## Selecting one of the films with (11-20) faces by ionisation energy

This section records a search among 14 films with (11-20) faces for one with an ionisation energy of 8.234 eV, within 0.100 eV. Each candidate was calculated in turn with HSE06@PBE in GPAW. Before the calculations, the crystal structures had been relaxed with PBE.

The table below lists the band gap of each candidate, taken from earlier calculations.

| candidate | crystal structure | film | band gap (eV) |
|---|---|---|---|
| Li3P(11-20) | P6_3/mmc | 8.5 Å | 1.6 |
| Ga2AsP(11-20) | P3m1 | 5.9 Å | 1.6 |
| AlGa2AsP2(11-20) | P3m1 | 7.9 Å | 1.9 |
| SiSnC2(11-20) | R3m | 6.7 Å | 1.1 |
| AgSbTeSe(11-20) | P3m1 | 4.2 Å | 2.4 |
| Sr2IBrCl2(11-20) | R3m | 9.6 Å | 4.7 |
| MgZnCdO3(11-20) | P3m1 | 6.7 Å | 2.8 |
| NaBiSeS(11-20) | R3m | 4.1 Å | 2.9 |
| BaGeF6(11-20) | R-3m | 11.2 Å | 7.9 |
| Cd5SeS4(11-20) | R3m | 4.2 Å | 2.9 |
| Ga2SbP(11-20) | – | 8 Å, Sb at the surface | 1.8 |
| SnPbSeS(11-20) | R3m | 12.8 Å | 1.3 |
| KBrO3(11-20) | R3m | 6.0 Å | 6.3 |
| SnPbO2(11-20) | R3m | 7.6 Å | 2.0 |

I relied on a trend seen in earlier results for films with (11-20) faces: where the band gap is larger, the ionisation energy is mostly higher as well. The first candidate is Cd5SeS4(11-20), and its ionisation energy comes out as 6.591 eV. Since the result is too low, the next candidate has a larger band gap. I chose Sr2IBrCl2(11-20) (4.7 eV), which gives 7.290 eV. A straight line through the last two results puts the target at a band gap of about 7.1 eV. Of the remaining candidates, KBrO3(11-20) comes nearest, at 6.3 eV. It gives 7.927 eV. The linear estimate from the last two results is a band gap of about 7.1 eV. Among the remaining crystals, BaGeF6(11-20) with 7.9 eV is nearest, and its result is 10.869 eV. After four runs, the search ends without a match. From the results so far and the rule that guided the search, I expected the wanted crystal to have a band gap between 6.3 eV and 7.9 eV, but none of the untried candidates falls in that range. The closest result was that of KBrO3(11-20), at 7.927 eV.